We look for the pressure that brings the volume per atom of Co4PdPt3 (Pmmm) to 12.39 Å³ (tolerance 0.05 Å³), using PET-OMat-S in UPET 0.3.1. Runs are possible only at 0, 4, 8, 12 and 16 GPa.

At 8 GPa, the first result is 12.50 Å³. The current result is too high. It is known that pressure lowers the volume per atom. This points to 12 GPa, which gives 12.38 Å³. With this result inside the tolerance, the search ends. It takes two runs in all. Interpolation between the runs gives about 11.67 GPa for exactly 12.39 Å³.